Candidates among aluminium vacancies for a required defect formation energy

Which of 8 aluminium vacancies has a defect formation energy of 1.623 eV, within 0.400 eV? The defect formation energy is calculated with PBEsol in VASP, one candidate at a time.

The outward shift of the neighbours of each candidate is known from earlier calculations and is listed in the following table.

```
candidate    crystal structure                                                 defect  mean outward shift of neighbours (Å)
ScAl2BiO6                   R3             Al vacancy (site 2 of 2), cell of 39 atoms                                  0.15
Al3In3Sb5As                 Pm            Al vacancy (next to 4 Sb), cell of 23 atoms                                 −0.32
TiAl2                 I4_1/amd   Al vacancy (next to 6 Al and 6 Ti), cell of 23 atoms                                 −0.03
AlGaO3                     R-3                           Al vacancy, cell of 39 atoms                                  0.19
Al5Co                     P2/m  Al vacancy (next to 10 Al and 2 Co), cell of 35 atoms                                 −0.14
Al4Cu                     Immm  Al vacancy (next to 11 Al and 1 Cu), cell of 34 atoms                                 −0.06
Ti3Al8Mo                  Imm2             Al vacancy (site 1 of 8), cell of 23 atoms                                 −0.05
Al3Ag                     Cmmm  Al vacancy (next to 2 Ag and 10 Al), cell of 31 atoms                                 −0.05
```

For aluminium vacancies, a higher defect formation energy has mostly been found together with a larger outward shift of the neighbours in earlier results, and candidates are chosen on this basis.

1. A first calculation is made for the Al vacancy in Al5Co, giving 0.726 eV.
2. Too low a value calls for a larger outward shift of the neighbours, and the Al vacancy in Al4Cu, with −0.06 Å, is calculated next, yielding 0.568 eV.
3. With the Al vacancy in Al4Cu, the distance to the target increases, so the outward shift of the neighbours cannot be the only relevant quantity. The search is carried on. As the value lies below the target, the Al vacancy in TiAl2 is selected, having a larger outward shift of the neighbours of −0.03 Å. It gives 1.789 eV.

This crystal is accordingly taken as the one that was looked for, and no further crystals are examined.